### Work function among films that contain silicon

Which of 16 films that contain silicon has a work function of 4.294 eV, within a tolerance of 0.050 eV? To answer this, the work function is computed for each candidate in turn with PBEsol in VASP. For each candidate the mean nearest-neighbour distance is known from prior calculations, as set out below.

```json
[
  {"candidate": "NiPdSi4(11-20)", "crystal structure": "R-3m", "film": "7.9 Å", "mean nearest-neighbour distance (Å)": 2.3593},
  {"candidate": "TiNi2Si3(001)", "crystal structure": "–", "film": "8 Å, Ti at the surface", "mean nearest-neighbour distance (Å)": 2.3220},
  {"candidate": "TaPt4Si2Ge(100)", "crystal structure": "–", "film": "7 Å, Ta at the surface", "mean nearest-neighbour distance (Å)": 2.4451},
  {"candidate": "Ba2Si3Ge(010)", "crystal structure": "Imm2", "film": "9.4 Å", "mean nearest-neighbour distance (Å)": 2.6610},
  {"candidate": "RuSi(001)", "crystal structure": "P2_13", "film": "11.7 Å", "mean nearest-neighbour distance (Å)": 2.3936},
  {"candidate": "NiPdSi2(100)", "crystal structure": "P2_1", "film": "13.5 Å", "mean nearest-neighbour distance (Å)": 2.3579},
  {"candidate": "TiSi2(001)", "crystal structure": "–", "film": "8 Å, Ti at the surface", "mean nearest-neighbour distance (Å)": 2.5078},
  {"candidate": "CoNi3Si4(010)", "crystal structure": "Pmc2_1", "film": "11.3 Å", "mean nearest-neighbour distance (Å)": 2.2417},
  {"candidate": "CoNiSiGe(110)", "crystal structure": "Pmm2", "film": "8.9 Å", "mean nearest-neighbour distance (Å)": 2.3152},
  {"candidate": "MoSiO4(100)", "crystal structure": "Cmmm", "film": "9.5 Å", "mean nearest-neighbour distance (Å)": 1.8194},
  {"candidate": "TaNbWSi6(001)", "crystal structure": "–", "film": "13 Å, W at the surface", "mean nearest-neighbour distance (Å)": 2.5422},
  {"candidate": "TaSi2(0001)", "crystal structure": "P6_222", "film": "6.6 Å", "mean nearest-neighbour distance (Å)": 2.5887},
  {"candidate": "WSi2(001)", "crystal structure": "–", "film": "12 Å, Si at the surface", "mean nearest-neighbour distance (Å)": 2.5410},
  {"candidate": "SiC(100)", "crystal structure": "Ama2", "film": "5.7 Å", "mean nearest-neighbour distance (Å)": 1.6926},
  {"candidate": "HfCoNiSi2(100)", "crystal structure": "I-4m2", "film": "5.5 Å", "mean nearest-neighbour distance (Å)": 2.3111},
  {"candidate": "CoNiSi2(010)", "crystal structure": "Pmn2_1", "film": "10.3 Å", "mean nearest-neighbour distance (Å)": 2.2585}
]
```

Prior results for films that contain silicon suggest that the work function is mostly smaller where the mean nearest-neighbour distance is larger, and the search makes use of this relation.

The first calculation concerns SiC(100) and yields a work function of 4.628 eV. The value lies above the target. The next candidate is therefore MoSiO4(100), with a larger mean nearest-neighbour distance of 1.8194 Å, and its calculation yields 5.948 eV. Against the expectation from the rule of thumb, MoSiO4(100) gives a value further from the target. The mean nearest-neighbour distance is therefore not the sole factor, and the search proceeds. As the result is too high, WSi2(001) is chosen next, its mean nearest-neighbour distance of 2.5410 Å being larger. It produces 4.516 eV. A linear estimate based on the last two calculations gives a mean nearest-neighbour distance of approximately 2.6529 Å. The search continues with Ba2Si3Ge(010), whose mean nearest-neighbour distance of 2.6610 Å is the nearest available, and obtains 2.870 eV. A straight line through the last two results places the target at a mean nearest-neighbour distance of about 2.5572 Å. Among the remaining candidates, TaNbWSi6(001) comes nearest, with 2.5422 Å, and gives 4.561 eV. A linear estimate from the last two results puts the target near a mean nearest-neighbour distance of 2.5610 Å. Of the candidates still available, TaSi2(0001), at 2.5887 Å, is closest, and its calculation yields 4.287 eV. The result matches the target of 4.294 eV, so this crystal is the one sought, found after six runs.